**Finding the right share of Sn replaced by Si for a target lattice parameter a in Sn (I4_1/amd)**

Using PET-OMAD-S in UPET, I looked for the share of Sn replaced by Si at which the lattice parameter a of Sn (I4_1/amd) equals 5.144 Å to within 0.050 Å. I could only run the calculations at 0, 25, 62.5, 75 and 100 %, so the answer has to come from those settings.

I started at 75 % and got 5.044 Å. The result is too low, and I do not yet know which way to turn. At 25 %, I get 5.604 Å. The linear estimate from the last two runs is about 66 %. The nearest setting I can use is 62.5 %, which gives 5.167 Å. That is close enough to the target of 5.144 Å, so the search ends after three runs.